## Screening crystals that contain potassium by effective electron mass

The question is which of 12 crystals that contain potassium has an effective electron mass of 0.539 mₑ, within 0.040 mₑ. The effective electron mass is calculated with SCAN in VASP, one candidate at a time. The table below lists the band gap of each candidate. These values come from earlier calculations.

```json
[
  {"candidate": "KNa3Te2O6 (P-3)", "band gap (eV)": 3.84},
  {"candidate": "CsKH2F4 (I422)", "band gap (eV)": 7.23},
  {"candidate": "KSnAs (P6_3mc)", "band gap (eV)": 0.56},
  {"candidate": "K3NaTe2O6 (P-3)", "band gap (eV)": 3.85},
  {"candidate": "KAgI2 (P-3m1)", "band gap (eV)": 2.76},
  {"candidate": "K2IBrO6 (R3m)", "band gap (eV)": 3.29},
  {"candidate": "KYSn2O6 (Fm-3m)", "band gap (eV)": 2.42},
  {"candidate": "K2PtC2 (P-3m1)", "band gap (eV)": 0.92},
  {"candidate": "KHf2BiO6 (Pmm2)", "band gap (eV)": 3.73},
  {"candidate": "KCdCO3F (P-6m2)", "band gap (eV)": 2.55},
  {"candidate": "K4ZnP2 (R-3m)", "band gap (eV)": 1.33},
  {"candidate": "KGaF4 (I-4m2)", "band gap (eV)": 6.09}
]
```

Among crystals that contain potassium, a larger band gap usually goes with a larger effective electron mass. The search uses this to pick the next candidate.

Candidate one is KHf2BiO6. Its calculated effective electron mass is 1.246 mₑ. The result is above the target. The next candidate should have a smaller band gap. That is KSnAs, at 0.56 eV, which gives 0.102 mₑ. From a straight line through the last two results, the band gap should be about 1.77 eV. K4ZnP2, with 1.33 eV, is the nearest one left. It gives 0.294 mₑ. The linear estimate for the band gap is about 2.31 eV. Of the remaining crystals, KYSn2O6 is closest, at 2.42 eV. The value is 0.240 mₑ. This goes against the rule of thumb. KYSn2O6 moved the result away from the target. Factors other than the band gap play a part. Since the last result is too low, K2IBrO6 is chosen next for its larger band gap of 3.29 eV. The calculation gives 0.521 mₑ. This crystal is the one that was searched for.